Searching crystals that contain cobalt for a wanted maximum zone-centre phonon frequency without LO shift

Of 13 crystals that contain cobalt, I want the one whose maximum zone-centre phonon frequency without LO shift is 245.3 cm⁻¹, within 10.0 cm⁻¹. Calculations with SevenNet-0 in SevenNet are done for one candidate at a time.

Earlier calculations already give the mean nearest-neighbour distance for every candidate. These values are collected in the following table.

\begin{tabular}{lr}
\hline
candidate & mean nearest-neighbour distance (Å) \\
\hline
Hf3Co3SiGe2 (P-6) & 2.5153 \\
Nb2Co3Mo (R-3m) & 2.5884 \\
Fe3Co4Pd4Pt (Pmm2) & 2.6099 \\
Fe2CoNi5 (Pmmm) & 2.4720 \\
CoNiB (Fmmm) & 2.1221 \\
LiMg2Co3O8 (R3m) & 1.9184 \\
CrFeCoGe (F-43m) & 2.4732 \\
MnCo3 (P-6m2) & 2.4373 \\
Nb4Co7Ge6 (Im-3m) & 2.4815 \\
FeCoPtRh (Pmmm) & 2.6223 \\
NbCo2Ru (P4/mmm) & 2.6123 \\
Hf2Co (antifluorite) & 2.6796 \\
Al2CoIr (Heusler) & 2.5558 \\
\hline
\end{tabular}

Earlier results for crystals that contain cobalt show that those with a larger mean nearest-neighbour distance mostly have a lower maximum zone-centre phonon frequency without LO shift. This guides the choice of the next candidate. The calculation for Nb2Co3Mo, the first candidate, gives 265.9 cm⁻¹. That is too high, so the next candidate should have a larger mean nearest-neighbour distance: FeCoPtRh, with 2.6223 Å. It gives 188.3 cm⁻¹. The value falls short, so I move to Fe3Co4Pd4Pt, where the mean nearest-neighbour distance is smaller (2.6099 Å). It gives 209.9 cm⁻¹. Summary after three runs: the search found no crystal. With 245.3 cm⁻¹ as the target, the search rule and the results in hand place the wanted mean nearest-neighbour distance between 2.5884 Å and 2.6099 Å, and no remaining candidate has a value there. The closest result was 265.9 cm⁻¹, for Nb2Co3Mo.